### Search over share of Ge replaced by Si for a specified volume per atom of GeO2 (Pbcn)

The aim is to establish, by PBEsol calculations in VASP 6.6.1, the share of Ge replaced by Si at which the volume per atom of GeO2 (Pbcn) equals 7.73 Å³ to within 0.08 Å³. Calculations can only be run at the following settings: 0, 25, 50, 75 and 100 %.

The first run, at 50 %, gives 8.46 Å³. Too high, and the direction is not yet known, so a second point was taken at 0 %, giving 9.23 Å³. On a linear estimate the target lies at roughly 97 %, so the next run was at 100 %. It gives 7.72 Å³. The result is within tolerance of the target of 7.73 Å³, and the search closes here.